## Selecting a crystal with a set maximum zone-centre phonon frequency without LO shift from crystals of four elements

The search covers 12 crystals of four elements and looks for a maximum zone-centre phonon frequency without LO shift of 768.3 cm⁻¹ within 20.0 cm⁻¹. Each candidate is calculated in turn with PBE in VASP 6.6.1. The table lists the mean nearest-neighbour distance for each candidate, taken from earlier calculations.

```
candidate	structure	mean nearest-neighbour distance (Å)
CsRbZrCl6	F-43m	2.766
Cs2NaLaF6	Fm-3m	2.534
AlAuAsI	R3m	2.508
Cu2Ag2SO	Cmm2	1.990
MnCoNiPb	F-43m	2.671
Ca2Hg2SbAs	P4mm	2.851
SnPbTeS	Pmmn	2.994
AlBSbP	P3m1	2.170
Ir2RuWO8	Cmmm	1.964
CsLaHf2O6	P4/mmm	2.241
NbVPC	R3m	2.219
Sr2ZrSnO6	I4/m	2.195
```

Earlier results for crystals of four elements indicate that those with a larger mean nearest-neighbour distance mostly have a lower maximum zone-centre phonon frequency without LO shift, and the search uses this. SnPbTeS comes first and gives 160.6 cm⁻¹. Next, with a smaller mean nearest-neighbour distance: AlBSbP (2.170 Å), giving 643.7 cm⁻¹. This is too low, so the next candidate has a smaller mean nearest-neighbour distance: Cu2Ag2SO, with 1.990 Å. It gives 577.8 cm⁻¹. The result for Cu2Ag2SO moved away from the target, against the rule of thumb, so mean nearest-neighbour distance is not all that counts. The search continues. To raise the result, Ir2RuWO8 is tried, with a smaller mean nearest-neighbour distance of 1.964 Å. It gives 754.9 cm⁻¹. This crystal is the match, found after four runs.